Screening films with (110) faces for a target surface energy

The question was which of 15 films with (110) faces had a surface energy of 0.58 J/m², within 0.09 J/m². The surface energy was calculated for one candidate at a time with PBEsol in VASP.

Below, each candidate is listed with its mean nearest-neighbour distance, taken from earlier calculations.

```
candidate      crystal structure    film  mean nearest-neighbour distance (Å)
BN(110)              zinc blende   7.6 Å                               1.5103
HfOs(110)              CsCl type   9.1 Å                               2.7250
RbK2Cl3(110)              I4/mmm  12.7 Å                               3.1256
MnCoNiPd(110)               Pmm2   8.5 Å                               2.4398
Zn2SiO4(110)               I-42d   7.5 Å                               1.7000
Al3Cu2Ag(110)               P2/m   9.5 Å                               2.4467
LiHg(110)              CsCl type  11.5 Å                               2.8086
EuS(110)               rock salt  12.1 Å                               2.8056
Mg4ZnO5(110)                I4/m   4.7 Å                               1.9994
TiRhAs(110)         half-Heusler   8.2 Å                               2.4457
PbS(110)               rock salt  14.6 Å                               2.8429
FeCo(110)                   Cmme   9.1 Å                               2.3496
GaAs(110)            zinc blende  16.1 Å                               2.4409
LiAl2Rh(110)             Heusler  10.6 Å                               2.5383
Hf4NbC5(110)              I4/mmm   9.1 Å                               2.2213
```

For films with (110) faces, earlier results indicated that the surface energy was mostly lower where the mean nearest-neighbour distance was larger. This rule guided the search.

RbK2Cl3(110) was calculated first. Its surface energy was 0.12 J/m².

A candidate with a smaller mean nearest-neighbour distance was needed because the result was too low. PbS(110), with 2.8429 Å, gave 0.50 J/m².

The search ended here, since this was the crystal that had been sought.